Target band gap of Sr2HfPbO6 (Fm-3m): scan over pressure

At which pressure does the band gap of Sr2HfPbO6 (Fm-3m) come to 3.295 eV, within 0.020 eV? Runs with r2SCAN in VASP 6.6.1 were made to find out. The set of settings was fixed in advance at 0, 1.5, 3 and 4.5 GPa, so runs could be made at these values only.

The run at 4.5 GPa came first and gave 3.529 eV. After the first run at an extreme setting gave a value that was too high, the search was limited to settings on one side. The result for 1.5 GPa was 3.307 eV. That met the target of 3.295 eV within the tolerance, so the search stopped.